One candidate at a time, the Young's modulus of 9 crystals of space group P-43m is calculated with PBE in GPAW until one comes to 146.45 GPa within 5.00 GPa. Earlier calculations supply the mean nearest-neighbour distance for the candidates, tabulated here.

| candidate | mean nearest-neighbour distance (Å) |
|---|---|
| Si7Sn | 2.4149 |
| Sn3As4 | 2.6825 |
| Cd4TeSe3 | 2.7090 |
| NbAg3S4 | 2.4237 |
| Y4P2Se3 | 2.7535 |
| Si7Ge | 2.3802 |
| Al4AsP3 | 2.4033 |
| Al3InP4 | 2.4153 |
| HfSn3C4 | 2.1905 |

The choice is guided by earlier results for crystals of space group P-43m: where the mean nearest-neighbour distance is larger, the Young's modulus is mostly lower.

A first calculation, for Al4AsP3, gives 113.28 GPa.

That is too low. The next candidate has a smaller mean nearest-neighbour distance: Si7Ge (2.3802 Å), which gives 146.47 GPa.

The search ends with this crystal, which meets the target after two runs.